### Adjusting strain along [100] under uniaxial stress in La2CoO4 (I4/mmm) until the transverse strain matches the target

Using PBE in VASP, I vary the strain along [100] under uniaxial stress until the transverse strain of La2CoO4 (I4/mmm) is -0.517 % to within 0.060 %. My runs have to be done at one of -2, -1, +1 and +2 %.

The first run, at -2 %, gives 0.611 %. The current value is too high, and a crystal that is stretched in one direction usually shrinks across it. That points me to +1 %, which came out at -0.298 %. By a straight line through the last two results, the target lies at about +1.7 %. I ran the nearest setting, +2 %, and got -0.552 %. This one is within tolerance: -0.552 % at +2 %, after three runs.